Using UPET 0.3.1 and PET-OMat-S, we sought the pressure at which the lattice parameter a of Zn2SeS (P3m1) comes to 3.9110 Å, with a tolerance of 0.0020 Å. We can run at 0, 0.5, 1, 1.5 and 2 GPa and at no other setting.

The first run, at 0.5 GPa, gives 3.9403 Å. The value so far is too high. Since pressure usually shortens the lattice parameters, the next setting is 1.5 GPa, which gives 3.9195 Å. A linear estimate from the last two runs puts the target at about 1.91 GPa, so we run the closest setting, 2 GPa, and get 3.9097 Å. That matches 3.9110 Å within tolerance, so the search stops here, after three runs.